For CaMg2Sb2 (P-3m1), the pressure is varied until the lattice parameter a comes to 4.5877 Å within 0.0060 Å, with each run calculated by PET-OMAD-S in UPET 0.3.1. The available settings are 0, 1, 2 and 3 GPa, and runs at settings in between are not possible.

The first run, at 0 GPa, gives 4.6302 Å. Our value at this stage is too high, and pressure usually shortens the lattice parameters. The next setting is therefore 2 GPa, with a result of 4.5692 Å. A straight line through the last two runs reaches the target at about 1.4 GPa. The nearest available setting is 1 GPa, which gives 4.5978 Å. No available setting gives a result within the tolerance. The target 4.5877 Å falls between the results for 1 GPa and 2 GPa, two neighbours, and 1 GPa comes closest at 4.5978 Å. Interpolating in a straight line gives about 1.4 GPa.